Which of 8 crystals of space group R3m has a minimum optical phonon frequency of 70.83 cm⁻¹, within 5.00 cm⁻¹? We calculate the minimum optical phonon frequency for one candidate at a time, using PBE in GPAW.

Before we begin, it helps to see what is known. Earlier calculations give the following volumes per atom for the candidates.

| candidate | volume per atom (Å³) |
|---|---|
| MgGeN2 | 12.35 |
| MgSnN2 | 14.42 |
| AgSbS2 | 24.08 |
| MgSiN2 | 11.12 |
| Na2Li2SeS | 21.34 |
| GeSnSe2 | 25.65 |
| AlInBiAs | 31.20 |
| GeSnTe2 | 30.36 |

In earlier results for crystals of space group R3m, crystals with a larger volume per atom mostly show a lower minimum optical phonon frequency. The choice of candidate follows this trend.

We start the search with AgSbS2 and obtain 19.72 cm⁻¹. The value is below the target. We therefore choose MgSnN2, which has a smaller volume per atom of 14.42 Å³, and obtain 122.75 cm⁻¹. The last two results define a straight line. It reaches the target at a volume per atom of roughly 19.29 Å³, so we take Na2Li2SeS, with 21.34 Å³. The result is 83.20 cm⁻¹. No crystal turned up this time. Taken together, the results and the search rule point to a volume per atom between 21.34 Å³ and 24.08 Å³. Yet every candidate still untried lies outside that interval. So the search closes here, and the best result remains that of Na2Li2SeS, with 83.20 cm⁻¹.